The task is to find which of 11 crystals that contain zirconium has a minimum direct gap of 1.01 eV, within 0.10 eV. The minimum direct gap is calculated for one candidate at a time, with PBEsol in CP2K 2026.2.

Each candidate already has a calculated formation energy. The values are as follows.

```
candidate	structure	formation energy (eV/atom)
ZrSiO4	F222	-2.915
Zr3HfSe8	Amm2	-1.083
ZrHf2SiO8	Pm	-3.184
ZrTi2Pb3O9	Pmm2	-2.454
BaZrAl2O6	P4/mmm	-2.966
ZrSiC2	P3m1	0.003
Ca2ZrTiO6	Pmm2	-3.223
ZrSi7C8	P3m1	-0.168
ZrHfO4	I4_1/a	-3.606
ZrSi2GeO8	Imm2	-2.507
ZrPtSi	half-Heusler	-1.087
```

Earlier results cover crystals that contain zirconium. In them, a smaller minimum direct gap usually accompanies a higher formation energy. That trend guides which candidate comes next. The first candidate is ZrSi2GeO8. Its minimum direct gap comes out at 2.27 eV. The result is too high. Next comes ZrPtSi, with a higher formation energy of -1.087 eV/atom. Its value is 1.97 eV. Too high. The next pick is ZrSi7C8, whose formation energy is higher, at -0.168 eV/atom. The result is 0.98 eV. This is the crystal sought. The search is complete.